# Searching crystals of space group I4/mmm for a target density

Among 13 crystals of space group I4/mmm, one with a density of 5.716 g/cm³ (tolerance 0.300 g/cm³) is wanted. Candidates are calculated singly with rSCAN in GPAW.

The mean atomic mass is available for each candidate beforehand:

| candidate | mean atomic mass (u) |
|---|---|
| BaCu2S2 | 65.71 |
| Cu2PbS2 | 79.68 |
| ZrAl3 | 43.04 |
| ZrGa3 | 75.10 |
| Hf2TaC3 | 95.66 |
| Hf2TiC3 | 73.48 |
| WSi2 | 80.00 |
| NiCu3 | 62.33 |
| SrC2 | 37.21 |
| VSi2 | 35.70 |
| BaC2 | 53.78 |
| Li2CN2 | 10.78 |
| SrCu2S2 | 55.77 |

Earlier results for crystals of space group I4/mmm show that those with a higher mean atomic mass mostly have a higher density. This guides the choice of the next candidate.

We start with ZrAl3. Its density comes out as 4.150 g/cm³. Below the target, so the search turns to a higher mean atomic mass. BaC2, at 53.78 u, yields 3.853 g/cm³. The result for BaC2 moved away from the target, against the rule of thumb, so the mean atomic mass is not all that counts. Since the value is too low, we choose BaCu2S2, whose mean atomic mass is higher at 65.71 u. The result is 5.670 g/cm³. It is the crystal that was looked for, found after three runs.